# Tuning the maximum atomic spin moment of Ti3VO8 (C2/m) by share of Ti replaced by Hf

The share of Ti replaced by Hf is sought at which Ti3VO8 (C2/m) has a maximum atomic spin moment of 0.73 μB, with a tolerance of 0.01 μB. Calculations with PBEsol in Quantum ESPRESSO decide the question. Only the settings 0, 33.3, 66.7 and 100 % can be computed.

At 100 % the calculation yields 0.81 μB.

An extreme setting was used first and gave a value above the target. The search is thus confined to the settings on the opposite side, of which 33.3 % is taken next. It yields 0.73 μB.

The deviation from 0.73 μB is within the tolerance. The search is complete after two runs.